## Pressure needed for a given band gap in Mg2Si (antifluorite)

For Mg2Si (antifluorite), the pressure is sought at which the band gap comes to 0.50 eV (within 0.01 eV). The runs use HSE06 in Quantum ESPRESSO 7.5. All calculations use structures relaxed earlier with PBEsol. The accessible settings are limited to 0, 2, 4 and 6 GPa.

At 0 GPa the first run gives 0.60 eV.

An extreme setting was tried first, and its value is too high. The search therefore moves to the remaining side, starting with 2 GPa, which yields 0.57 eV.

Drawing a straight line through the last two results puts the target near 6.7 GPa. The run at 6 GPa, the nearest setting, gives 0.50 eV.

That is within the tolerance. The search stops here, after three runs.

The runs above, listed in the order in which they were carried out:

```
pressure (GPa),band gap (eV)
0,0.60
2,0.57
6,0.50
```